**Matching a target shear modulus within a set of crystals that contain cobalt**

Which of 12 crystals that contain cobalt has a shear modulus of 26 GPa, within 4 GPa? We calculate the shear modulus one candidate at a time with PET-OMat-S in UPET.

Earlier calculations give the volume per atom of each candidate, listed below.

| candidate | volume per atom (Å³) |
|---|---|
| FeCoPt (I4mm) | 12.980 |
| Ca2CoO3 (Immm) | 12.527 |
| CoPt3 (Cu3Au type) | 14.629 |
| YCoGe5 (P4/mmm) | 18.041 |
| Co3Cu (P4/mmm) | 11.116 |
| TiFe3Co2 (Cmmm) | 12.024 |
| CoAg2Au (Pmm2) | 16.304 |
| Fe3CoB4 (Pc) | 7.936 |
| Fe3Co4Ni5 (Pmm2) | 10.987 |
| Mn2CoNiSi2 (P-6m2) | 11.384 |
| CoW15 (Pm-3m) | 15.911 |
| NbAl6Co (C2/m) | 15.011 |

For crystals that contain cobalt, earlier results suggest a simple guide: a larger volume per atom usually comes with a lower shear modulus. The first candidate is Co3Cu, with a shear modulus of 80 GPa. That is too high, so the next candidate should have a larger volume per atom: CoW15, with 15.911 Å³. It gives 129 GPa. This time the rule of thumb fails: CoW15 takes us further from the target, which shows that the volume per atom alone does not decide the outcome. We continue. Since the result is above the target, we pick a crystal with a larger volume per atom, namely YCoGe5 (18.041 Å³). It gives 26 GPa. That is a hit: YCoGe5 gives 26 GPa, close enough to 26 GPa, found after three runs.